The task here is to find the strain along [1-100] under uniaxial stress at which the volume per atom of Bi4As2Se3 (P-3m1) comes to 28.020 Å³, within 0.020 Å³. We answer it by calculation with HSE06+D3 in VASP. For this question the available settings are -1.5, -0.75, 0, +0.75 and +1.5 %, and the answer must be drawn from among them.

The search starts at -1.5 %, where the calculation gives 27.660 Å³. The value so far is too low. Since stretching a crystal usually gives it more volume, the next setting lies on the side that corrects this, and it is 0 %. It gives 27.836 Å³.

A straight line through the last two runs reaches the target at about +1.57 %. The nearest setting available is +1.5 %, which gives 28.007 Å³. The run at +1.5 %, giving 28.007 Å³, meets the target of 28.020 Å³. In all, three runs were needed.